# Thickness of a film with (001) faces and the mean nearest-neighbour distance of CoSi (P2_13)

Calculations with PBE in GPAW 26.7.0 show at which thickness of a film with (001) faces the mean nearest-neighbour distance of CoSi (P2_13) comes to 2.321 Å, within 0.001 Å. The available settings are 4.4, 8.9, 13.3 and 17.7 Å. No others can be used.

At 8.9 Å, the first run yields 2.317 Å. This value is too low. With only one run, the direction is open. A second run at 4.4 Å gives 2.297 Å. The last step went the wrong way. Going to 13.3 Å instead gives 2.319 Å. This moved toward the target, but not far enough. We go further, to 17.7 Å. The result is 2.321 Å. This is close enough to the target of 2.321 Å. The search stops here.